**Finding the strain along [001] under uniaxial stress that gives IrWO5 (I4mm) a set volume per atom**

VASP calculations with rVV10 guide the search. The target is a volume per atom of 17.781 Å³ for IrWO5 (I4mm), within 0.020 Å³. We vary the strain along [001] under uniaxial stress. The runs exist for 0, +0.8, +1.6 and +2.4 %, and for no other settings.

The search starts at +2.4 %, with a result of 17.993 Å³. Physics points the way here: stretching a crystal usually gives it more volume. With the value too high, we pick +1.6 %. The result is 17.886 Å³. We draw a straight line through the last two results. It hits the target near +0.81 %. We run at +0.8 %, the closest setting, and get 17.777 Å³. We are within the tolerance now, and the search stops after three runs.

For reference, the table collects all runs in order.

```
strain (%)  volume per atom (Å³)
2.4                       17.993
1.6                       17.886
0.8                       17.777
```